The aim is to find, among 13 crystals of space group P-3m1, one with a maximum zone-centre phonon frequency without LO shift of 534.0 cm⁻¹ within 60.0 cm⁻¹. Candidates are calculated one at a time with CHGNet 0.3.0 in the chgnet package. For each candidate, previous calculations provide the mean nearest-neighbour distance, as shown below.

| candidate | mean nearest-neighbour distance (Å) |
|---|---|
| Cs2PtC2 | 2.2716 |
| FeNi2O3 | 2.1286 |
| In3Pt2 | 2.7956 |
| Ga3Pt2 | 2.5793 |
| Rb2PtC2 | 2.1687 |
| Al3Pt2 | 2.5297 |
| La3Al2FeO9 | 2.0646 |
| Li2SnO2 | 2.0991 |
| Fe2Si | 2.3670 |
| La2O3 | 2.4397 |
| Gd2O3 | 2.3321 |
| Ta2NbO6 | 2.1186 |
| Sr2MnSnO6 | 2.1071 |

For crystals of space group P-3m1, previous results indicate that the maximum zone-centre phonon frequency without LO shift is mostly lower where the mean nearest-neighbour distance is larger. Candidates are chosen accordingly. Starting with Sr2MnSnO6, the result is 625.3 cm⁻¹. As the value is above the target, FeNi2O3 is tried next, having a larger mean nearest-neighbour distance (2.1286 Å). It yields 379.4 cm⁻¹. This is too low, so a crystal with a smaller mean nearest-neighbour distance is taken next: Ta2NbO6, whose mean nearest-neighbour distance is 2.1186 Å. It gives 555.9 cm⁻¹. This crystal is the one sought, and the search ends here.